To find the share of Cs replaced by K at which CsF (rock salt) attains a volume per atom of 21.066 Å³, within 0.400 Å³, we performed a series of PBEsol calculations with VASP. Since runs are possible only at 0, 25, 50, 75 and 100 %, the answer is restricted to these values.

We began at 0 %, where the calculation yields 26.424 Å³. With the first run at the edge of the range giving too high a value, the search could continue in one direction only, and the run at 25 % then gave 24.956 Å³. From a linear estimate through the previous two runs, the target should lie at about 91 %. The closest setting that can be used is 100 %, and it gives 18.710 Å³. The straight line defined by the last two results crosses the target at approximately 72 %, so the next run was made at 75 %, the nearest available setting. It yields 21.217 Å³. This value lies within the tolerance, so the search was complete after four runs.